The task is to find the pressure at which MgSn5O6 (P4mm) has a lattice parameter c of 12.6934 Å, allowing a deviation of 0.0800 Å. To do so, we perform calculations with rev-vdW-DF2 in VASP. It should be kept in mind that runs are possible at 0, 1.5, 3, 4.5 and 6 GPa and at no other settings.

Our starting point is 0 GPa, which gives 14.3982 Å.
The value so far is too high. We know that pressure usually shortens the lattice parameters, so the next setting to try is 1.5 GPa. It gives 13.7073 Å.
Assuming a straight line through the two most recent points, we expect the target at about 3.7 GPa. The run at 3 GPa, the nearest available setting, gives 13.2823 Å.
A straight line through the last two results reaches the target at about 5.1 GPa. The nearest available setting is 4.5 GPa, which gives 12.9752 Å.
If we draw a straight line through the last two runs, it meets the target at roughly 5.9 GPa. We therefore take the nearest available setting, 6 GPa, and obtain 12.7340 Å.
This lies within the tolerance, and we stop the search at this point.